Adjustment of biaxial strain in the (100) plane to reach a chosen strain normal to the plane for ZrHfTi2O8 (C222)

This section determines the biaxial strain in the (100) plane at which the strain normal to the plane of ZrHfTi2O8 (C222) reaches -1.822 %, within 0.300 %. The answer is obtained from CHGNet 0.3.0 calculations in the chgnet package. The available runs are restricted to the settings -2, -1, +1 and +2 %.

The search starts at -2 %, where the result is 2.661 %.

The last value was too high. Because a crystal that is stretched in a plane usually gets thinner across it, the search continued at -1 %, where the value is 1.338 %.

Drawing a straight line through the two most recent results gives about +1.4 % for the target. The run at +1 %, the nearest available setting, gives -1.256 %.

Moving further in the same direction, to +2 %, gives -2.531 %, since the previous step was insufficient.

No available setting reproduces the target of -1.822 % within the tolerance. It lies between the results for the neighbouring settings +1 % and +2 %, of which +1 % is closer, with -1.256 %. Linear interpolation between the two gives about +1.4 %.